Data on crystals of space group P3m1: selection by elastic constant C13

Sought: a crystal among 10 crystals of space group P3m1 whose elastic constant C13 is 25 GPa, within 4 GPa. The elastic constant C13 is obtained with MACE-MPA-0 in MACE 0.3.16, for one candidate at a time. The following table lists the candidates together with their volume per atom, taken from earlier calculations.

| candidate | volume per atom (Å³) |
|---|---|
| Hg2TeSe | 34.065 |
| GaInBN3 | 10.920 |
| NiAuSnBi | 21.797 |
| Co2Ag5Pd2Sn3 | 17.385 |
| TaCr4CN4 | 8.766 |
| CoNiRu2 | 12.634 |
| CoCuPt | 13.245 |
| BaAl2SiPb | 27.668 |
| CoNiCu | 11.256 |
| Cd2TeSe | 33.505 |

In the earlier results for crystals of space group P3m1, the elastic constant C13 was mostly lower for crystals whose volume per atom is larger. This trend guided the order in which candidates were examined.

The first candidate is NiAuSnBi, and its elastic constant C13 comes out as 59 GPa. A crystal with a larger volume per atom is required, as the last value is too high. BaAl2SiPb, whose volume per atom is 27.668 Å³, yields 31 GPa. The last value lies above the target. Moving to a larger volume per atom, Cd2TeSe (33.505 Å³) is calculated, and 23 GPa is obtained. The target of 25 GPa is matched within the tolerance by this crystal, and the search was closed after three runs.